Finding a crystal with a given band gap among crystals of space group Amm2 that contain oxygen

Which of 13 crystals of space group Amm2 that contain oxygen has a band gap of 3.64 eV, within 0.09 eV? We calculate the band gap for one candidate at a time, with r2SCAN in GPAW.

The table below shows the formation energy for each candidate, taken from earlier calculations.

| candidate | formation energy (eV/atom) |
|---|---|
| TiGeO3 | −2.322 |
| ZrSiPb2O6 | −2.439 |
| KYHf2O6 | −3.466 |
| BaCaHf2O6 | −3.572 |
| ZrSiGe2O6 | −2.267 |
| MgZn3O4 | −1.909 |
| Ba2SrTi3O9 | −3.390 |
| CaHf2SnO6 | −3.086 |
| KZr2AlO6 | −3.050 |
| Zr3HfO8 | −3.745 |
| CsLuTi2O6 | −3.087 |
| Zr3GeO8 | −3.138 |
| Sr2HfTiO6 | −3.509 |

We draw on earlier results for crystals of space group Amm2 that contain oxygen. In these, a higher formation energy mostly means a smaller band gap. That steers the choice.

Candidate one is KYHf2O6. The calculation gives 4.56 eV. Too high. CaHf2SnO6 has a higher formation energy, −3.086 eV/atom. Its result is 3.68 eV. That matches the target of 3.64 eV, and we stop here after two runs.